**The maximum zone-centre phonon frequency without LO shift of crystals of space group Fm-3m that contain nickel: a screening**

The task: among 10 crystals of space group Fm-3m that contain nickel, find a crystal with a maximum zone-centre phonon frequency without LO shift of 318.7 cm⁻¹, within 4.0 cm⁻¹. LAMMPS with EAM calculates one candidate after another. Earlier calculations give the mean nearest-neighbour distance of each candidate, as the following table lists.

```
candidate	mean nearest-neighbour distance (Å)
NiW3	2.70
Ni7Au	2.54
NiAu7	2.85
FeNi7	2.49
AlNi3	2.40
NiCu3	2.52
Ni7Pd	2.53
CoNi6Pt	2.51
FeNi6Pt	2.50
TaNi3	2.51
```

To choose among the candidates, the search uses what earlier results show for crystals of space group Fm-3m that contain nickel, namely that a larger mean nearest-neighbour distance mostly comes with a lower maximum zone-centre phonon frequency without LO shift.

For CoNi6Pt, the first candidate, the calculated maximum zone-centre phonon frequency without LO shift is 311.6 cm⁻¹. Too low, so we pick a crystal with a smaller mean nearest-neighbour distance, namely FeNi6Pt at 2.50 Å. It yields 312.8 cm⁻¹. The value falls short, so the search moves to a smaller mean nearest-neighbour distance. FeNi7, at 2.49 Å, returns 318.6 cm⁻¹. That matches the target of 318.7 cm⁻¹, and the search stops after three runs.